## Search over pressure for a target density of Bi2Se3 (Pnma)

At which pressure does the density of Bi2Se3 (Pnma) reach 8.500 g/cm³, within 0.040 g/cm³? This is determined by calculations with LDA in GPAW 26.7.0. Calculations can be carried out at 0, 1.5, 3 and 6 GPa and at no other settings.

Starting at 6 GPa, a value of 9.084 g/cm³ is found.
Result so far: too high. It is known that pressure raises the density. Accordingly, 1.5 GPa was run next and gave 8.491 g/cm³.
This is within the tolerance, and the search ends.